### The density across crystals that contain palladium: locating a target value

For 9 crystals that contain palladium, the density is computed candidate by candidate with PBEsol in GPAW until one reaches 9.67 g/cm³ within 0.30 g/cm³. The candidates and their known mean atomic mass:

| candidate | mean atomic mass (u) |
|---|---|
| SrYPd4C4 (F222) | 65.0 |
| Sr2PdPt3 (R-3m) | 144.5 |
| Cu4Pd (P4_2/m) | 72.1 |
| Au2Pd (I4/mmm) | 166.8 |
| NiPdSiGe (P4mm) | 66.5 |
| Ti2CoNiPd2Si2 (Pm) | 60.3 |
| NiPdSiGe (Pmm2) | 66.5 |
| Pd5Pt3Mo4 (C2) | 125.1 |
| Ti2TaPd3Ge3 (Amm2) | 90.4 |

Among crystals that contain palladium, previous calculations indicate that those with a higher mean atomic mass mostly have a higher density, which is used to select the next candidate.

1. Initial candidate: NiPdSiGe (P4mm), with 8.20 g/cm³.
2. The last value lies below the target. Moving to a higher mean atomic mass, Cu4Pd (72.1 u) is calculated, and 9.85 g/cm³ is obtained.

As this result lies within tolerance of the target value, this crystal is the one sought.